The aim is to find, among 11 crystals of space group Pnma, a crystal with a band gap of 1.377 eV within 0.080 eV. Candidates are calculated one after another with LDA in VASP. Before these calculations, all structures were relaxed with r2SCAN+D3(BJ). The known values of the mean atomic mass for all candidates are as follows.

| candidate | mean atomic mass (u) |
|---|---|
| Bi2Se3 | 131 |
| CS2 | 25 |
| MoSeS | 69 |
| CO2 | 15 |
| H9C14I | 13 |
| BiIO | 117 |
| BiSCl | 92 |
| Te2C | 89 |
| SeC2S2N2 | 28 |
| Se2C | 57 |
| BiSI | 123 |

For crystals of space group Pnma, earlier results suggest that the mean atomic mass and the band gap tend to move in opposite directions. Candidates with a higher mean atomic mass are therefore expected to have a smaller band gap. For SeC2S2N2, the first candidate, the calculated band gap is 1.946 eV. The result lies above the target. The next candidate therefore has a higher mean atomic mass: Se2C, at 57 u, which gives 1.932 eV. This is too high, so a crystal with a higher mean atomic mass is tried next: MoSeS, whose mean atomic mass is 69 u. It gives 0.830 eV. The search ends here without a match. From the results so far and the rule that guided the search, the wanted crystal should have a mean atomic mass between 57 u and 69 u, but none of the untried candidates falls in that range. The closest result came from MoSeS, at 0.830 eV.